Using the unnamed code with PBE, runs at several values of the pressure are made until the density of Ti6GaPb (P-6m2) is within 0.020 g/cm³ of 6.647 g/cm³. Runs are available only at the following settings: 0, 2, 4 and 8 GPa.

The first calculation is done at 4 GPa and comes out at 6.881 g/cm³. So far the result is too high. It is known that pressure raises the density, which points the search toward 2 GPa. That run gives 6.771 g/cm³.

From a straight line through the two latest results, the target should be reached at roughly −0.3 GPa. At 0 GPa, the nearest setting available, the result is 6.655 g/cm³. That falls within the tolerance, which completes the search in three runs.